The task is to find, among 11 crystals that contain tungsten, a crystal whose formation energy is -0.324 eV/atom, with a tolerance of 0.020 eV/atom. Each candidate is calculated in turn using PET-OMAD-S in UPET. The candidates, with their known mean atomic mass, are listed in the following table.

```
candidate,mean atomic mass (u)
VWSi4 (P4/mmm),58
NbW2Si6 (C2/m),70
WSnS4 (Imma),72
NbWSi2Ge2 (Amm2),80
W3Mo4 (R3m),134
Ta3W2C5 (I4/mmm),97
ZrWC2 (R-3m),75
VW3Si8 (P2/m),69
V2W2B3C (Cm),64
TaWMo (Amm2),154
Ta3WC4 (Pm-3m),97
```

Within crystals that contain tungsten, earlier calculations suggest that a higher mean atomic mass usually comes with a higher formation energy. That tendency guides which candidate is tried next.

The first candidate is NbW2Si6, whose formation energy comes out as -0.485 eV/atom.

As the result lies below the target, the next choice is Ta3W2C5, with a higher mean atomic mass of 97 u. It gives -0.324 eV/atom.

This crystal meets the requirement, and the search is complete.